The task is to find which of 15 crystals that contain sulfur has a mean nearest-neighbour distance of 2.243 Å, within 0.020 Å. The mean nearest-neighbour distance is calculated for one candidate at a time with rev-vdW-DF2 in VASP.

The mean atomic mass of each candidate is already known and is listed below.

```
candidate,structure,mean atomic mass (u)
Bi4Te4SO,P2/m,139.44
TaWMo2S8,Cm,67.76
SnSO,P3m1,55.59
Pb4P2Te2S5,R-3m,100.48
ReMoSn2S8,Pmm2,64.67
Nb4Te5S3,Pm,92.15
In4Se3S,P3m1,91.03
HfPdS4,P2/m,68.86
WSO,P-6m2,77.30
HgSe4S,Pmn2_1,91.42
TaNbS4,P-6m2,67.02
W4Se5S3,Pm,102.20
TaTeS,P-6m2,113.54
VMoTeSe2S,P3m1,77.42
Mo2Se3S,P3m1,76.81
```

The choice of candidate follows a trend from earlier results for crystals that contain sulfur: where the mean atomic mass is higher, the mean nearest-neighbour distance is mostly larger as well.

1. Calculation of W4Se5S3 comes first and gives 2.471 Å.
2. The result lies above the target. Next is WSO, whose mean atomic mass of 77.30 u is lower, and the calculation gives 2.241 Å.

The result is close enough to the target, and the search stops at this crystal.